## Biaxial strain in the (0001) plane and the minimum direct gap of ScTlS2 (P6_3/mmc)

Using the unnamed code with PBEsol, runs for ScTlS2 (P6_3/mmc) at different values of biaxial strain in the (0001) plane are made until the minimum direct gap comes within 0.010 eV of 1.443 eV. Only -1, 0, +1 and +2 % are available as settings for the runs.

Run 1, at 0 %, comes out at 1.522 eV. Above target so far. To find out which way to go, the next run is at +2 % and gives 1.381 eV.

A straight line through the last two runs reaches the target near +1.1 %. The nearest available setting is +1 %, which gives 1.449 eV. That is within tolerance, so the search stops here.